We search 13 silver-doped crystals for one with a substitution energy of 0.738 eV to within 0.100 eV. Candidates are calculated one after another using PET-OMat-S in UPET.

Earlier calculations provide the distance to the site's neighbours for every candidate. These values are collected below.

\begin{tabular}{lrrr}
\hline
candidate & crystal structure & defect & mean distance to neighbours (Å) \\
\hline
MgCu3Se2S2 & P3m1 & Ag-doped, cell of 32 atoms & 2.484 \\
CdSO4 & Pmn2\_1 & Ag-doped, cell of 24 atoms & 2.402 \\
MnGa2Se4 & I-4 & Ag-doped, cell of 35 atoms & 2.661 \\
LiMg7 & P-6m2 & Ag-doped, cell of 32 atoms & 3.117 \\
ZnCdSeS & Pmm2 & Ag-doped, cell of 32 atoms & 2.591 \\
NiSi2 & fluorite & Ag-doped, cell of 24 atoms & 2.500 \\
Al2CdSO3 & R-3m & Ag-doped, cell of 28 atoms & 2.259 \\
Mg4Pd3 & R-3 & Ag-doped, cell of 28 atoms & 3.018 \\
ScNi2 & cubic Laves & Ag-doped, cell of 24 atoms & 2.538 \\
MgAuPd6 & P4/mmm & Ag-doped, cell of 32 atoms & 2.844 \\
MgHfB4 & Pmmm & Ag-doped, cell of 24 atoms & 2.559 \\
FeNi6Pt & P4/mmm & Ag-doped, cell of 32 atoms & 2.601 \\
Zn3CdSO3 & Pm & Ag-doped, +1.5\% biaxial strain in the (001) plane, cell of 32 atoms & 2.388 \\
\hline
\end{tabular}

In silver-doped crystals, as earlier results show, those with a larger distance to the site's neighbours mostly have a lower substitution energy. The search is directed accordingly.

We start with Ag-doped FeNi6Pt, which gives 0.947 eV. The result lies above the target. Moving to a larger distance to the site's neighbours, we calculate Ag-doped MnGa2Se4 (distance to the site's neighbours 2.661 Å) and find 0.748 eV. The search thus ends with this crystal, which meets the target within the tolerance.